We sought the share of Ag replaced by Cu at which the volume per atom of InAgS2 (Ama2) reaches 23.262 Å³, within 0.200 Å³, using PBEsol calculations in CP2K 2026.2. Runs are available at 0, 25, 50, 75 and 100 % and at no other settings.

We began at 100 %, which yields 20.975 Å³.

An undershoot at the very first run, which used the outermost setting, leaves a single direction open. Moving one step in that direction, to 50 %, gives 22.588 Å³.

From the last two runs, a linear estimate puts the target at approximately 29 %. At 25 %, the closest available setting, the value is 23.332 Å³.

As this falls within the tolerance, the search stops, having taken three runs in total.

The following table gives every run mentioned above, in the sequence in which the runs were carried out.

\begin{tabular}{lr}
\hline
share replaced (\%) & volume per atom (Å³) \\
\hline
100 & 20.975 \\
50 & 22.588 \\
25 & 23.332 \\
\hline
\end{tabular}